We want to know the biaxial strain in the (111) plane at which Fe3RhN (Pm-3m) has an in-plane stress of -3.2 GPa, to within 0.6 GPa. The runs below were done with LDA in Quantum ESPRESSO. Keep in mind that runs exist for -1.6, -0.8, +0.8 and +1.6 % only.

The search begins with a run at +1.6 %. The result is 5.1 GPa. The value so far is too high. Since more stretching needs more tensile stress, the next run moves to -0.8 %, which gives -3.1 GPa. That is close enough to the target of -3.2 GPa, and the search ends after two runs.